For SiGe (zinc blende), the biaxial strain in the (001) plane is varied until the density lies within 0.01 g/cm³ of 3.85 g/cm³. The density at each setting is calculated with PBE in CP2K. Runs are available only at -1, -0.5, 0, +0.5 and +1 %.

We begin at 0 % and obtain 3.80 g/cm³.

The current value is too low, and stretching a crystal usually lowers its density. This points to -0.5 % as the next setting. It gives 3.82 g/cm³.

A linear estimate from the last two runs puts the target near -1.25 %. The closest setting available is -1 %, and it yields 3.85 g/cm³.

The result matches the target of 3.85 g/cm³ within the tolerance, so the search stops after three runs.